Search over biaxial strain in the (10-10) plane for ZnS (P6_3mc). Goal: density 4.06 g/cm³ ± 0.01 g/cm³. Each run uses Stillinger-Weber in LAMMPS 22 Jul 2025. The available settings are limited to 0, +1, +2 and +3 %.

At 0 % the result is 4.10 g/cm³. Stretching a crystal usually lowers its density. With the value too high, the next run uses +2 % and gives 4.02 g/cm³. A straight line through the last two runs reaches the target at about +1.0 %. The nearest available setting, +1 %, gives 4.06 g/cm³. This meets the target of 4.06 g/cm³ within tolerance, so no further runs are needed.